# Locating a required band gap among crystals of space group P1

This search aims to identify, among 12 crystals of space group P1, one whose band gap equals 3.154 eV within 0.090 eV. The band gap of each candidate is computed individually with PBE in GPAW. Structural relaxation had been performed separately, with PBEsol, before the values reported here were computed.

For all candidates, the mean atomic mass is available beforehand, as listed below.

```
candidate       mean atomic mass (u)
Te4Se5                         100.6
Zn3Be2CdTe6                     91.0
Zr2Hf2TeSe3S4                   86.0
Zr3HfSe8                        90.3
Y2AlGa3N6                       41.5
AlGaIn2Se6                      80.0
AlGaIn2S6                       51.9
AlGaIn2Te6                     109.2
Ga4In2As3P3                     68.9
Al3Ga3PN5                       32.6
Al12BiSb2As3P6                  49.5
Na2Ga2SiGe3O12                  31.2
```

Among crystals of space group P1, earlier results indicate that a higher mean atomic mass mostly goes with a smaller band gap. The search uses this as a guide. Beginning with Zn3Be2CdTe6, the calculation yields a band gap of 1.751 eV. Since the value falls short of the target, the next candidate should have a lower mean atomic mass. The calculation for Al12BiSb2As3P6, whose mean atomic mass is 49.5 u, gives 0.620 eV. The result for Al12BiSb2As3P6 departs from the expected trend and lies further from the target. This indicates that the mean atomic mass alone does not govern the outcome. The search proceeds nonetheless. Because the result lies below the target, the choice falls on a crystal with a lower mean atomic mass, namely Na2Ga2SiGe3O12 (31.2 u). The calculated value is 3.172 eV. The result matches the target of 3.154 eV within the tolerance, so this crystal is the one sought, found after three runs.